This search asks which share of S replaced by Te gives Sn2SeS3 (Cm) a lattice parameter b of 3.693 Å, within 0.020 Å. The calculations are done with PBE+D3(BJ) in GPAW 26.7.0. Runs can be done at 0, 33.3, 66.7 and 100 %, but not at any setting in between or beyond.

A first calculation at 33.3 % yields 3.838 Å. We are above the target, and with only one run we cannot say which way to go. Trying 0 % gives 3.706 Å. That meets the target of 3.693 Å. The search is complete after two runs.